Crystals of four elements with a prescribed mean nearest-neighbour distance

Among 16 crystals of four elements, the one sought has a mean nearest-neighbour distance of 2.11 Å, allowing 0.04 Å. Its mean nearest-neighbour distance is obtained candidate by candidate with PBEsol in VASP 6.6.1. For every candidate the mean atomic mass is already available:

```json
[
  {"candidate": "NaInBrCl (P4mm)", "mean atomic mass (u)": 63.29},
  {"candidate": "ZrHfCN (R3m)", "mean atomic mass (u)": 73.93},
  {"candidate": "Ti2Ta2NbIr5 (P4/mmm)", "mean atomic mass (u)": 151.16},
  {"candidate": "BaTi2PbO6 (Pm)", "mean atomic mass (u)": 53.63},
  {"candidate": "Zr2GeSnO8 (P-4m2)", "mean atomic mass (u)": 41.81},
  {"candidate": "ZrAlMoN3 (I4mm)", "mean atomic mass (u)": 42.70},
  {"candidate": "SrYPt4C4 (F222)", "mean atomic mass (u)": 100.49},
  {"candidate": "Al2GaIn9N12 (P31m)", "mean atomic mass (u)": 55.21},
  {"candidate": "LiCo2AuO4 (C2/m)", "mean atomic mass (u)": 48.22},
  {"candidate": "ZnIn3Se3S (Pm-3m)", "mean atomic mass (u)": 84.85},
  {"candidate": "AlB4As2N3 (Cm)", "mean atomic mass (u)": 26.21},
  {"candidate": "Al2GaAu3Se6 (Cm)", "mean atomic mass (u)": 99.04},
  {"candidate": "Mg2SiSnO6 (Cm)", "mean atomic mass (u)": 29.14},
  {"candidate": "LiMn6In3Sb3 (P-6m2)", "mean atomic mass (u)": 80.49},
  {"candidate": "BaZrGe2O7 (Imma)", "mean atomic mass (u)": 44.16},
  {"candidate": "ZrSn2PbO8 (Cmm2)", "mean atomic mass (u)": 55.32}
]
```

The choice is guided by earlier results for crystals of four elements: those with a higher mean atomic mass mostly have a larger mean nearest-neighbour distance.

1. ZrHfCN comes first. Its mean nearest-neighbour distance is 2.28 Å.
2. With the result too high, NaInBrCl is chosen for its lower mean atomic mass of 63.29 u. It returns 3.07 Å.
3. The rule of thumb fails for NaInBrCl, whose result moved away from the target. The search continues with this in mind, as mean atomic mass is not all that matters. Since the result exceeds the target, AlB4As2N3 follows, its mean atomic mass being lower at 26.21 u. The result is 1.71 Å.
4. Linear estimate: a mean atomic mass near 37.12 u. The closest remaining candidate is Zr2GeSnO8, at 41.81 u, with a result of 2.00 Å.
5. From a linear estimate the target lies near a mean atomic mass of 47.73 u. Among the candidates left, LiCo2AuO4 at 48.22 u is closest. It returns 1.91 Å.
6. The result for LiCo2AuO4 moved away from the target, against the rule of thumb, so the mean atomic mass is not all that counts. Since the result falls short of the target, ZrSn2PbO8 follows, its mean atomic mass being higher at 55.32 u. The result is 2.08 Å.

Here the crystal that was looked for is found, and no further candidates are needed.